Here the question is at which biaxial strain in the (100) plane the in-plane stress of CoNiCuPt (Pmmm) comes to 1.947 GPa (within 0.400 GPa). Calculations with LDA in VASP 6.6.1 provide the answer. Runs are available at -1.5, -0.75, +0.75 and +1.5 % and at no other settings.

Our first calculation was done at +1.5 %. It yields 3.409 GPa. The value so far is too high. Since more stretching needs more tensile stress, the next run moved to -0.75 %, which gave -2.021 GPa. The linear estimate based on the last two runs is about +0.89 %. Running at +0.75 %, the nearest setting on offer, gives 1.792 GPa. This is close enough to 1.947 GPa to satisfy the tolerance, and the search stops at this point.